Adjusting the pressure to set the volume per atom of Si2GeSn (P3m1)

This search aims to find the pressure at which Si2GeSn (P3m1) attains a volume per atom of 23.5 Å³, to within 0.1 Å³, using PBE calculations in VASP. Only the settings 0, 1, 2 and 4 GPa were available for the calculations, and any answer must be drawn from them.

We begin at 0 GPa, which yields 24.9 Å³. The value so far was too high. Because pressure lowers the volume per atom, the next run used 1 GPa, which gave 24.5 Å³.

A straight line through the last two runs reaches the target at about 3.5 GPa. The nearest available setting is 4 GPa, which gives 23.5 Å³. The value is therefore acceptable, and the search concludes after three runs in total.